Task: among 8 crystals that contain vanadium, find one whose band gap is 4.27 eV, within 0.06 eV. Candidates are computed one after another. We use r2SCAN0 in VASP. All structures had been relaxed with PBEsol before this step.

The table below lists the known mean atomic mass of each candidate.

```
candidate  structure  mean atomic mass (u)
YV2InO8          I-4                 36.13
VTl3Se2S2       Fmm2                110.77
VTl3S4         I-43m                 99.04
YV2BiO8          I-4                 43.98
VTl3Se3S         R3m                116.63
Li2NbVO6        Amm2                 25.37
VTl3SeS3         R3m                104.90
VTl3Se4        I-43m                122.50
```

For crystals that contain vanadium, mean atomic masses and band gaps mostly move in opposite directions in earlier results. So a higher mean atomic mass points to a smaller band gap. The choice follows this rule. The first calculation is for YV2InO8. It yields 4.58 eV. The result lies above the target. So we move to a higher mean atomic mass. YV2BiO8, with 43.98 u, gives 4.55 eV. A straight line through the last two results puts the target at a mean atomic mass of about 117.25 u. Among those left, VTl3Se3S comes nearest, at 116.63 u. It gives 3.00 eV. The value is too low. We choose VTl3S4, whose mean atomic mass is lower, at 99.04 u. It returns 3.54 eV. The search is complete, with no crystal found. The bounds on the mean atomic mass are 43.98 u and 99.04 u. They come from the results so far together with the guiding rule. Every untried candidate lies outside them. The closest result belongs to YV2BiO8, at 4.55 eV.